Finding a given density among crystals of space group Cmcm that contain oxygen

Task: find which of 12 crystals of space group Cmcm that contain oxygen has a density of 5.79 g/cm³, within 0.10 g/cm³. Density calculated one candidate at a time with SevenNet-l3i5 in SevenNet. Mean atomic mass of each candidate, already known:

```
candidate  mean atomic mass (u)
MgV2O4                    27.17
SrCuBiO3                  68.02
MgGe2O5                   31.20
MgMn2O4                   28.31
CdAl2O4                   32.91
MnSeO4                    32.98
CaHf2O5                   59.63
MgHf2O5                   57.66
Ga2O3                     37.49
MgSn2O5                   42.71
BaZnSO                    62.69
SrRuO3                    47.34
```

For crystals of space group Cmcm that contain oxygen, earlier results give a trend: where the mean atomic mass is higher, the density is mostly higher. The choice of candidates follows this. Run 1, MgV2O4: density 4.42 g/cm³. To bring the result up, SrRuO3 is calculated next, with a higher mean atomic mass of 47.34 u. It gives 6.30 g/cm³. Linear estimate puts the mean atomic mass at about 41.87 u, so MgSn2O5 (42.71 u) is next. It gives 5.24 g/cm³. End of search, no crystal found. Bounds on mean atomic mass implied by the results and the guiding rule: 42.71 u to 47.34 u. No untried candidate lies inside these bounds. Closest: SrRuO3 (6.30 g/cm³).